### Screening of crystals of space group P3m1 for a given shear modulus

Which of 10 crystals of space group P3m1 has a shear modulus of 28.1 GPa, within 0.7 GPa? Shear modulus is calculated for one candidate at a time with Stillinger-Weber in LAMMPS. Table: mean nearest-neighbour distance per candidate, from earlier calculations.

| candidate | mean nearest-neighbour distance (Å) |
|---|---|
| ZnCd5Se4S2 | 2.53 |
| Cd4Hg4Te7Se | 2.75 |
| Cd8TeSe3S4 | 2.57 |
| ZnCd2HgS4 | 2.45 |
| ZnCd3Te2Se2 | 2.63 |
| ZnCd2HgTe4 | 2.73 |
| ZnCd2HgSe4 | 2.55 |
| Zn3Hg3Se5S | 2.50 |
| Zn3CdS4 | 2.35 |
| Cd2HgS3 | 2.53 |

The choice of the next candidate follows a trend seen in earlier results for crystals of space group P3m1: a larger mean nearest-neighbour distance mostly comes with a lower shear modulus.

1. ZnCd2HgS4 is calculated first. Result: 35.3 GPa.
2. Above target. A candidate with a larger mean nearest-neighbour distance is taken: Cd8TeSe3S4, mean nearest-neighbour distance = 2.57 Å, giving 33.1 GPa.
3. Since the value is above the target, ZnCd3Te2Se2 is chosen for its larger mean nearest-neighbour distance (2.63 Å). Result: 24.2 GPa.

The search ended without a match. Based on the results so far and the rule that guided the search, the wanted crystal should have a mean nearest-neighbour distance between 2.57 Å and 2.63 Å. None of the untried candidates lies in that range. The closest result was that of ZnCd3Te2Se2, at 24.2 GPa.